At which biaxial strain in the (001) plane does the in-plane stress of AlFe3Ni3Sb (Amm2) come to -5.23 GPa, within 0.50 GPa? Calculations with PBEsol in VASP are used to answer this. Calculations are available only at the following settings: -1.5, -0.75, +0.75 and +1.5 %.

The first setting tried is +1.5 %, and the value there is 4.48 GPa. It is known that more stretching needs more tensile stress. With the current value too high, the next run therefore uses -0.75 % and returns -2.52 GPa. A linear estimate from the last two runs puts the target at about -1.62 %. The closest setting available is -1.5 %, and it gives -5.21 GPa. As this falls within the tolerance, the search is complete.